Finding the biaxial strain in the (010) plane that gives Mn6Ni5Pt (P2/m) a prescribed volume per atom

For Mn6Ni5Pt (P2/m), the volume per atom depends on the biaxial strain in the (010) plane. The aim is to find the setting that gives 12.764 Å³ within a tolerance of 0.007 Å³, and PET-OMat-S calculations in UPET are used for this. It is assumed that runs are possible at -3.6, -2.4, -1.2 and 0 % and at no other settings.

First, the calculation is carried out at 0 %. The result is 12.836 Å³. It is known that stretching a crystal usually gives it more volume. With the current value too high, the setting is therefore moved to -1.2 %, and 12.809 Å³ is obtained.

Drawing a straight line through the two most recent results places the target at about -3.2 %. The calculation is carried out at -3.6 %, the setting closest to this, giving 12.750 Å³. The target is seen to lie between the results at -3.6 % and -1.2 %, so -2.4 %, which lies between them, is tried next. It gives 12.786 Å³. The target of 12.764 Å³ cannot be met with the available settings. It falls between the results for the adjacent settings -3.6 % and -2.4 %, neither of which is close enough. The setting -3.6 % is the nearest, with 12.750 Å³. By straight-line interpolation, the target would be reached at about -3.1 %.